This search looks for the pressure that gives TiPtTe4 (P2/m) a volume per atom of 23.240 Å³, allowing 0.100 Å³. All runs are done in VASP with PBE+D3(BJ). The settings at which a run can be performed are 0, 2, 4 and 6 GPa, and no intermediate values are available.

Starting point: 0 GPa, with a result of 25.456 Å³. So far the result is too high. It is known that pressure lowers the volume per atom. The next setting is therefore 2 GPa, and it yields 24.553 Å³. The last two runs define a straight line that meets the target at about 4.9 GPa. At 4 GPa, the nearest setting available, the result is 23.836 Å³. By a linear estimate through the last two points, the target lies at about 5.7 GPa. The next run uses 6 GPa and yields 23.220 Å³. The value is within the tolerance. The search ends.